## A step-by-step search among crystals that contain zirconium for a target Fermi velocity

The target is a Fermi velocity of 4.033 ×10⁵ m/s, with a tolerance of 0.200 ×10⁵ m/s. There are 12 crystals that contain zirconium to choose from. We calculate them one at a time, with r2SCAN in the unnamed code. For each candidate, the volume per atom has been calculated before. These values are collected below.

```
candidate        volume per atom (Å³)
ZrTiGe (R3m)                     20.3
ZrHfCu (I4mm)                    18.9
ZrHfCN (P4/mmm)                  12.3
ZrHfN2 (R-3m)                    11.8
ZrAg (P4/mmm)                    19.6
ScZrN2 (R-3m)                    11.7
ZrC2 (P6/mmm)                     9.8
Zr2PC (P-3m1)                    15.7
ZrHfCN (R3m)                     12.3
Zr2CN (R-3m)                     12.6
ZrTaCN (P3m1)                    11.6
Zr3In (I4/mmm)                   22.5
```

We can use earlier results for crystals that contain zirconium. In these, a larger volume per atom usually comes with a lower Fermi velocity. So the volume per atom helps us choose.

Our first choice is ZrTaCN. For it we obtain 5.081 ×10⁵ m/s. The result is above what we want. We turn to Zr2CN, which has a larger volume per atom of 12.6 Å³. Its calculation gives 8.542 ×10⁵ m/s. With Zr2CN, we got further from the target. The rule of thumb did not work here. Other things besides the volume per atom matter. The search goes on. To bring the value down, ZrTiGe (volume per atom 20.3 Å³, so larger) is tried: 2.328 ×10⁵ m/s. A straight line through the last two results puts the target at a volume per atom of about 18.2 Å³. Of the remaining candidates, ZrHfCu comes nearest (18.9 Å³), and it gives 3.957 ×10⁵ m/s. ZrHfCu is the answer. It gives 3.957 ×10⁵ m/s, which meets the target of 4.033 ×10⁵ m/s. This took four runs.